# Required pressure for a given band gap of MoS2 (R3m)

Goal: find the pressure that brings the band gap of MoS2 (R3m) to 1.08 eV within 0.01 eV, using G0W0@PBEsol calculations in VASP 6.6.1. The geometries come from an earlier relaxation with PBE+D3(BJ). The settings open to me are 0, 0.5, 1 and 2 GPa. Nothing in between can be run.

At 2 GPa the result is 0.97 eV. I began at one end of the available settings. The value was too low, so the only settings left to try were on one side, and I continued with 1 GPa. It gave 1.04 eV. A linear estimate from the last two points puts the target near 0.43 GPa. I ran the closest setting, 0.5 GPa, and got 1.08 eV. This value is acceptable, and I stopped the search.